## GaCuBr4 (C2/m): share of Br replaced by I required for a target lattice parameter b

Calculations with vdW-DF-cx in SIESTA 5.4.2 determine at which share of Br replaced by I the lattice parameter b of GaCuBr4 (C2/m) reaches 3.859 Å within 0.010 Å. Runs exist for 0, 25, 50, 75 and 100 % and for no other setting.

Starting at 0 %, the result is 3.751 Å. The value from the first run, made at an extreme setting, is below the target. The search therefore moves to the settings on one side, starting with 50 %, which gives 3.895 Å. With the target between the values at 0 % and 50 %, the next run is at the intermediate setting 25 %. It gives 3.864 Å. At 25 %, the result of 3.864 Å meets the target. The search took three runs.